The question here is at which biaxial strain in the (100) plane the density of ThNi2P2 (P4/nmm) reaches 9.077 g/cm³, to within 0.010 g/cm³. We answer it with PBEsol calculations in the unnamed plane-wave code. Runs were not possible at arbitrary settings. We could use 0, +0.75, +1.5 and +2.25 % and no others.

We begin at 0 % and obtain 9.275 g/cm³. The result so far is too high. Since stretching a crystal usually lowers its density, the next setting should lie on the side that corrects this, so we ran +0.75 %, which gave 9.208 g/cm³.

From a linear estimate based on the last two runs, about +2.22 % should reach the target. The closest setting available is +2.25 %, giving 9.073 g/cm³. The value is within the tolerance, which completes the search after three runs.